### Locating a required electron affinity among films that contain phosphorus

Calculations with PBEsol in GPAW 26.7.0 are used to find which of 10 films that contain phosphorus has an electron affinity of 3.52 eV to within 0.10 eV, treating one candidate at a time. The table below lists the band gap of each candidate, as obtained in earlier calculations.

| candidate | crystal structure | film | band gap (eV) |
|---|---|---|---|
| KZnP(11-20) | P6_3/mmc | 4.0 Å | 1.42 |
| Zn2PI(11-20) | R3m | 4.0 Å | 2.61 |
| Al2AsP(010) | Pmc2_1 | 20.4 Å | 1.31 |
| InP(110) | zinc blende | 8.3 Å | 1.26 |
| Ga3As2P(100) | I-4m2 | 4.0 Å | 1.58 |
| Al5AsP4(100) | I-4 | 17.4 Å | 0.48 |
| Al5InP6(010) | Cm | 17.6 Å | 1.05 |
| Na3AlP2(001) | Ibam | 4.5 Å | 0.75 |
| InBP2(11-20) | R3m | 3.6 Å | 1.16 |
| ZnP2(001) | P4_12_12 | 4.6 Å | 1.48 |

For films that contain phosphorus, the electron affinity is mostly smaller where the band gap is larger, according to earlier results. This relation informs the selection.

The search starts with Zn2PI(11-20), for which the calculation gives 3.29 eV.

Since the value falls short of the target, the next candidate should have a smaller band gap. The calculation for Ga3As2P(100), whose band gap is 1.58 eV, gives 3.60 eV.

This satisfies the tolerance, so the crystal is the one sought. The search required two runs in total.